Using PBE+D3 in CP2K 2026.2, candidates from 11 crystals that contain oxygen are calculated one after another to find a maximum zone-centre phonon frequency without LO shift of 212.7 cm⁻¹, within 20.0 cm⁻¹. Listed below is the mean nearest-neighbour distance of every candidate, as obtained in earlier calculations.

```
candidate          mean nearest-neighbour distance (Å)
ZnO (zinc blende)                                 2.00
Ge2CO2 (I-4m2)                                    1.86
BaCa3O (Pm-3m)                                    2.87
Bi4PIO4 (C2/m)                                    2.45
SnPbO2 (P4mm)                                     2.29
Ba2SbPO6 (Fm-3m)                                  2.06
CuBiO2 (P3m1)                                     2.13
SnO2 (R32)                                        1.96
GeSnO4 (Cmmm)                                     1.95
SnSiO4 (Cmmm)                                     1.85
SnO2 (rutile)                                     2.09
```

Among crystals that contain oxygen, a larger mean nearest-neighbour distance has mostly gone with a lower maximum zone-centre phonon frequency without LO shift in earlier results. The choice of candidates follows this trend.

1. A first calculation, for CuBiO2, yields a maximum zone-centre phonon frequency without LO shift of 383.5 cm⁻¹.
2. The value lies above the target, so the search turns to a larger mean nearest-neighbour distance and takes Bi4PIO4, at 2.45 Å. This gives 457.0 cm⁻¹.
3. Against the rule of thumb, Bi4PIO4 takes the result further from the target. The mean nearest-neighbour distance alone does not decide, and the search goes on. With the result too high, BaCa3O is chosen for its larger mean nearest-neighbour distance of 2.87 Å. It yields 212.7 cm⁻¹.

Thus the crystal being looked for is found after three runs.